This section finds the biaxial strain in the (010) plane giving Si3GeSn4 (Pmm2) a volume per atom of 27.106 Å³, within 0.060 Å³, using GFN1-xTB calculations in tblite. The data set contains runs at -2.4, -1.2, 0, +1.2 and +2.4 % and at no other settings.

The first run, at 0 %, gives 27.459 Å³. Value so far: too high. Physically, stretching a crystal usually gives it more volume. The search therefore moves to −1.2 %, with the result 27.108 Å³. That lies within the tolerance, so no further runs are made.